At which share of Se replaced by As does the maximum gap near the Fermi level of ZnSe (wurtzite) come to 1.278 eV, within 0.050 eV? Calculations with PBEsol in the unnamed plane-wave code answer this. The data set covers 0, 5.56, 12.5 and 25 % and no intermediate settings.

The search opens with a run at 5.56 %, which gives 1.140 eV. Too low so far. A single point cannot tell which way the value moves, so another run is made at 25 %, giving 0.359 eV.

Following a straight line through the last two points, the target should be reached near 2.1 %. At 0 %, the closest available setting, the result is 1.283 eV. Since this lies within the tolerance of the target, no further runs are needed.

For reference, the runs described above appear in the following table in the sequence in which they were performed.

| share replaced (%) | max. gap near the Fermi level (eV) |
|---|---|
| 5.56 | 1.140 |
| 25 | 0.359 |
| 0 | 1.283 |